The aim of this numerical experiment is to find the number of layers at which the band gap of MoTe2 (P6_3/mmc) reaches 0.95 eV, within 0.02 eV, using LDA (VWN) calculations in FLEUR. The structures used here were not relaxed in the present calculations but had previously been relaxed with rev-vdW-DF2. Only the settings 1, 2, 3 and 4 layers are admissible in the runs, which means that the search proceeds over these values alone.

The first run, at 3 layers, gives 0.83 eV.

This value is too low, and since a single run does not show which way to go, a second run is made at 1 layer. It gives 1.13 eV.

Because the runs at 1 layer and 3 layers fall on either side of the target, the next calculation is placed at 2 layers, between them, and yields 0.94 eV.

With this value inside the tolerance, the search is complete after three runs.